The task is to tune the biaxial strain in the (0001) plane for SiPbN2 (P3m1) until its band gap is 1.414 eV, give or take 0.005 eV. Each run is an HSE06@PBE calculation in GPAW. The atomic positions and cells were first relaxed with PBE+D3(BJ). Runs are possible only at -1, -0.5, 0, +0.5 and +1 %.

The search begins at -1 %, where the value is 1.335 eV.
As the first run was made at an end of the range and fell short, there is just one direction left to explore. Trying -0.5 % gives 1.369 eV.
The linear estimate from the last two runs is about +0.16 %. We take 0 %, the closest available setting. The result is 1.402 eV.
Not far enough yet. The next run goes on to +1 %. It gives 1.455 eV.
So the answer lies between 0 % and +1 %. Next we try +0.5 %. Result: 1.428 eV.
No setting meets the target. 0 % and +0.5 % are neighbours, and 1.414 eV lies between their results. Neither result is within the tolerance. The closest is 0 %, with 1.402 eV. A straight line between the two results reaches 1.414 eV at about +0.23 %.